The task is to find the biaxial strain in the (001) plane at which CuAu (P4/mmm) has a Fermi velocity of 10.932 ×10⁵ m/s, to within 0.020 ×10⁵ m/s. Calculations with PBEsol, run in the unnamed plane-wave code, are used for this. The setting can take only the values 0, +0.5, +1 and +1.5 %, and each run uses one of these.

At 0 %, the starting point, the result is 10.818 ×10⁵ m/s.

An extreme setting was used first, and the value it produced is below the target. Because no setting lies further out, the search proceeds inward to +1 %, which gives 11.052 ×10⁵ m/s.

A straight line through the last two points puts the target near +0.49 %. We run at +0.5 %, the nearest available setting, and obtain 10.934 ×10⁵ m/s.

The result lies within the tolerance of the target value, and the search stops after three runs.